**Screening films with (11-20) faces for a given ionisation energy**

Using GPAW with PBE0@PBE, we calculate the ionisation energy of one candidate at a time until one of the 17 films with (11-20) faces comes within 0.100 eV of 7.627 eV. Before these calculations, the structures had been relaxed with PBEsol, which is not the method used for the values here. The table below lists the band gap of each candidate, taken from earlier calculations.

| candidate | crystal structure | film | band gap (eV) |
|---|---|---|---|
| MgZnO2(11-20) | P3m1 | 6.5 Å | 4.76 |
| TlBiTeSe(11-20) | R3m | 4.4 Å | 2.47 |
| LiNbO3(11-20) | R3c | 7.7 Å | 5.46 |
| Si(11-20) | P6_3/mmc | 3.8 Å, H-capped | 4.54 |
| MgCdS2(11-20) | P3m1 | 8.2 Å | 4.22 |
| AlBAs2(11-20) | R3m | 9.2 Å | 1.60 |
| CdS(11-20) | wurtzite | 6.2 Å | 3.70 |
| Cd2PI(11-20) | P3m1 | 10.9 Å | 2.43 |
| K4ZnAs2(11-20) | R-3m | 11.4 Å | 1.77 |
| AlInS3(11-20) | R3c | 12.6 Å | 2.73 |
| BaHfS3(11-20) | P3m1 | 8.9 Å | 3.47 |
| MgZnSeS(11-20) | P3m1 | 6.0 Å | 4.48 |
| Mg2PCl(11-20) | P-6m2 | 9.0 Å | 3.35 |
| BeO(11-20) | wurtzite | 5.4 Å | 8.23 |
| AlGa2AsP2(11-20) | P3m1 | 5.9 Å | 1.65 |
| Si3Ge(11-20) | R3m | 3.9 Å, H-capped | 3.53 |
| BaCaF4(11-20) | R-3m | 10.3 Å | 8.08 |

Among films with (11-20) faces, a larger band gap has mostly gone with a higher ionisation energy in earlier results. This tells us where to look first. For Mg2PCl(11-20), our first candidate, the calculation gives 5.917 eV. We fell short, so next comes LiNbO3(11-20), whose band gap of 5.46 eV is larger. Its result is 8.708 eV. Drawing a straight line through the two latest results, we expect the target at a band gap of about 4.64 eV. We take Si(11-20), at 4.54 eV, and obtain 6.435 eV. A straight line through the last two results puts the target at a band gap of about 5.02 eV. Of the candidates left, MgZnO2(11-20) comes nearest, with 4.76 eV, and it gives 7.658 eV. That is within the tolerance, so this crystal is the one we wanted.